**Search among films that contain arsenic for a specified ionisation energy**

The aim is to identify which of 15 films that contain arsenic has an ionisation energy of 4.55 eV, within 0.04 eV. The ionisation energy is calculated for one candidate at a time with PBE in the unnamed plane-wave code. The following values of band gap were taken from earlier calculations on the candidates.

\begin{tabular}{lrrr}
\hline
candidate & crystal structure & film & band gap (eV) \\
\hline
Al3AsN2(100) & Imm2 & 8.2 Å & 1.498 \\
GaInAs2(11-20) & P3m1 & 8.4 Å & 1.119 \\
Sb2As2Te3S3(010) & C2/m & 8.0 Å & 1.247 \\
Al2Ga2AsP3(010) & Cm & 7.9 Å & 1.298 \\
In4CdAs4S(11-20) & R3m & 6.5 Å & 0.747 \\
In2SbAs(100) & P-4m2 & 11.4 Å & 0.401 \\
Ca4LiGaAs4(010) & Cm & 6.4 Å & 0.375 \\
Ga3InSb2As2(11-20) & P3m1 & 6.4 Å & 0.478 \\
Ga2InAs3(100) & Imm2 & 10.2 Å & 0.793 \\
Al5Ga5In5Sb6As9(010) & – & 10 Å, Sb at the surface & 0.278 \\
GaInBAs3(11-20) & P3m1 & 3.9 Å & 1.537 \\
Al2Ga3SbAs4(010) & Imm2 & 4.1 Å & 1.136 \\
Ga4SbAs2P(010) & Cm & 4.1 Å & 1.448 \\
Ga2In2AsPN2(11-20) & – & 7 Å, P at the surface & 0.193 \\
In3AsP2(11-20) & P3m1 & 6.4 Å & 0.683 \\
\hline
\end{tabular}

Earlier results for films that contain arsenic show that those with a larger band gap mostly have a higher ionisation energy. This is used to guide the choice of candidates.

Ca4LiGaAs4(010) was calculated first and yielded 3.57 eV.

Being below the target, the result points to a larger band gap. For Al2Ga2AsP3(010) (band gap 1.298 eV), the calculation gave 5.47 eV.

A straight line through the last two results put the target at a band gap of about 0.851 eV. Of the remaining candidates, Ga2InAs3(100) came nearest (0.793 eV) and gave 4.89 eV.

Joining the last two results by a straight line, the target corresponds to a band gap of approximately 0.497 eV. The calculation for Ga3InSb2As2(11-20), the nearest remaining candidate at 0.478 eV, gave 4.94 eV.

The value obtained for Ga3InSb2As2(11-20) runs counter to the rule of thumb, indicating that the band gap is not all that matters. The search is therefore continued. To bring the value down, the search moved to a smaller band gap: In2SbAs(100), with 0.401 eV, gave 4.58 eV.

This is within the tolerance of the target, so this crystal is the one sought, and the search was ended after five runs.